## Adjusting share of As replaced by Sb to reach a set band gap for Al4GaAs3P2 (Imm2)

PBEsol calculations in VASP 6.6.1 are used to find at which share of As replaced by Sb the band gap of Al4GaAs3P2 (Imm2) equals 1.307 eV, within 0.040 eV. The accessible settings are limited to 0, 16.7, 66.7, 83.3 and 100 %, and no intermediate values can be run.

At 83.3 %, the first run gives 0.670 eV. This is too low, and one run does not show which way to go, so a second run is made at 100 %. It gives 0.560 eV. Since the last step went the wrong way, the next run is made at 66.7 % instead, giving 0.692 eV. This moved toward the target without reaching it, so 16.7 % is tried next and gives 1.095 eV. A run further on, at 0 %, follows because the last step went the right way but stopped short. It gives 1.299 eV. The search is complete, since this value is within the tolerance.